Which of 11 crystals that contain silicon has a minimum direct gap of 1.96 eV, within 0.30 eV? To answer this, the candidates are calculated one at a time with PBE0@PBE in GPAW. The geometry of each crystal was relaxed beforehand, using PBEsol.

The table lists each candidate with its mean atomic mass, which is already known.

```
candidate           mean atomic mass (u)
SiO2 (rutile)                       20.0
SiGePbN4 (Pm)                       52.0
SiS2 (I-42d)                        30.7
Hf2SiGeO8 (P3m1)                    48.8
Si6Ge7Sn (R3)                       56.8
SiSn (zinc blende)                  73.4
Si15Ge (Amm2)                       30.9
Si2PbC3 (I-4m2)                     49.9
SiO2 (P3_221)                       20.0
HfSi2O6 (C222)                      36.7
SiO2 (Pna2_1)                       20.0
```

The choice is guided by earlier results. For crystals that contain silicon, those with a higher mean atomic mass mostly show a smaller minimum direct gap.

Hf2SiGeO8 is the first candidate. Its minimum direct gap is 6.31 eV.

This lies above the target. A crystal with a higher mean atomic mass is tried next: SiSn, at 73.4 u. The result is 1.95 eV.

The value is close enough to 1.96 eV. This crystal is therefore the answer.